Finding the pressure at which TaAlRu2 (Heusler) reaches a target maximum zone-centre phonon frequency without LO shift

To locate the pressure at which TaAlRu2 (Heusler) attains a maximum zone-centre phonon frequency without LO shift of 329 cm⁻¹ within 1 cm⁻¹, we performed PBE calculations in SIESTA 5.4.2 at several settings. The setup permits computations at 0, 5, 10 and 15 GPa, and no further settings are included in the series.

The search opens with a run at 0 GPa, which gives 306 cm⁻¹. The extreme setting used in the first run produced a value that was too low, which leaves only one side of the range open. The run with 10 GPa follows and gives 320 cm⁻¹. A straight line through the last two runs reaches the target at about 16.4 GPa. The nearest available setting is 15 GPa, and there the calculation gives 329 cm⁻¹. This lies within the tolerance around the target of 329 cm⁻¹, so the search ends here after three runs.

Below, the runs are listed one by one in the order in which they were made.

```
pressure (GPa)  max. phonon at Γ, no LO shift (cm⁻¹)
0                                                306
10                                               320
15                                               329
```